### The biaxial strain in the (100) plane required for a chosen mean nearest-neighbour distance in CrFeNiPt (Pmm2)

The mean nearest-neighbour distance of CrFeNiPt (Pmm2) depends on the biaxial strain in the (100) plane. We seek the setting that gives 2.548 Å, within 0.003 Å, using calculations with r2SCAN in VASP. Calculations are available only at the following settings: -0.75, 0, +0.75 and +1.5 %.

The first run, at 0 %, gives 2.511 Å. Because stretching a crystal usually moves its atoms apart, a result that is too low tells us on which side of the current setting to look. The next run uses +0.75 % and yields 2.529 Å. From a linear estimate based on the last two runs, the target should be reached at about +1.54 %. The run at +1.5 %, the nearest possible setting, gives 2.547 Å. This lies within the tolerance of the target, and the search ends here after three runs.